The question is which strain along [11-20] under uniaxial stress gives LaYAl2O6 (R32) a density of 5.937 g/cm³, allowing a deviation of 0.008 g/cm³. I answer it with the unnamed plane-wave code, at the r2SCAN+D3(BJ) level. I can only run calculations at the following settings: 0, +1.2, +2.4 and +3.6 %.

At +2.4 % the result is 5.921 g/cm³. With the value too low at this point, I use the fact that stretching a crystal usually lowers its density. Accordingly I run 0 % next, which gives 6.006 g/cm³. The results at 0 % and +2.4 % fall on either side of the target. A run at +1.2 %, in between, gives 5.962 g/cm³. Since the settings +1.2 % and +2.4 % are adjacent and bracket 5.937 g/cm³ without either coming within the tolerance, no setting satisfies the target. I take +2.4 %, with 5.921 g/cm³, as the closest result. Linear interpolation between the two suggests about +1.9 %.

The table below gathers every run from this entry, in the order I carried them out.

```
strain (%)  density (g/cm³)
2.4                   5.921
0                     6.006
1.2                   5.962
```